### Adjusting the lattice parameter a of Al3Ga3As2N4 (Amm2) by varying the pressure

Target: a lattice parameter a of 4.0142 Å for Al3Ga3As2N4 (Amm2), within 0.0030 Å, reached by adjusting the pressure. Method: PBEsol, in VASP. Calculations are available only at the following settings: 0, 5, 10 and 20 GPa.

Starting at 0 GPa, the result is 4.0246 Å.
The present result is too high, and pressure usually shortens the lattice parameters. This points to 10 GPa as the next setting. There the value comes out at 3.9961 Å.
A straight line through the last two runs reaches the target at about 3.6 GPa. The nearest available setting is 5 GPa, which gives 4.0126 Å.
This value satisfies the tolerance, so the protocol stops at this point.